To find a minimum optical phonon frequency of 90.28 cm⁻¹, within 6.00 cm⁻¹, among 8 crystals that contain phosphorus, I ran PBEsol+D3(BJ) calculations in VASP 6.6.1 for one candidate after another.

From earlier calculations, the mean nearest-neighbour distance is already available for all candidates:

| candidate | mean nearest-neighbour distance (Å) |
|---|---|
| AlBP2 (P-4m2) | 2.09 |
| InBP2 (P-4m2) | 2.15 |
| MgGeP2 (I-42d) | 2.37 |
| AlP (wurtzite) | 2.35 |
| Al4As3P (Amm2) | 2.40 |
| In3AuP2Te2 (P-4m2) | 2.59 |
| In3AgP2Te2 (P-4m2) | 2.60 |
| GaBP2 (P-4m2) | 2.09 |

Among crystals that contain phosphorus, a larger mean nearest-neighbour distance has generally gone together with a lower minimum optical phonon frequency in earlier results. The selection here is guided accordingly.

1. The first candidate is In3AgP2Te2, with a calculated minimum optical phonon frequency of 21.96 cm⁻¹.
2. Since the result is below the target, I chose a crystal with a smaller mean nearest-neighbour distance, namely AlP (2.35 Å), which gave 94.38 cm⁻¹.

That matches the target of 90.28 cm⁻¹, so this crystal is the one looked for.